Target: maximum atomic spin moment = 2.036 μB ± 0.010 μB. Candidates: 10 crystals of space group P6/mmm that contain germanium. Method: PBE in GPAW, one candidate per run.

Known mean nearest-neighbour distance of the candidates (earlier calculations):

```
candidate    mean nearest-neighbour distance (Å)
LuMn6Ge2Sn4                                 2.64
ScFe6Ge6                                    2.52
TiFe6Ge6                                    2.52
HfMn6Ge2Sn4                                 2.62
HfFe6Ge6                                    2.52
NbFe6Ge6                                    2.53
YMn6Ge2Sn4                                  2.65
TiCo6Ge6                                    2.45
YMn6Ge6                                     2.55
ZrFe6Ge6                                    2.53
```

In earlier results for crystals of space group P6/mmm that contain germanium, the maximum atomic spin moment mostly rises with the mean nearest-neighbour distance: a larger mean nearest-neighbour distance goes with a larger maximum atomic spin moment. The candidates are chosen accordingly. Run 1: YMn6Ge2Sn4, 2.158 μB. Since the value lies above the target, HfMn6Ge2Sn4 is chosen for its smaller mean nearest-neighbour distance of 2.62 Å. It yields 2.154 μB. The result exceeds the target. The next candidate has a smaller mean nearest-neighbour distance: YMn6Ge6 (2.55 Å), giving 2.037 μB. The tolerance is met, and this crystal is the one looked for. The search took three runs.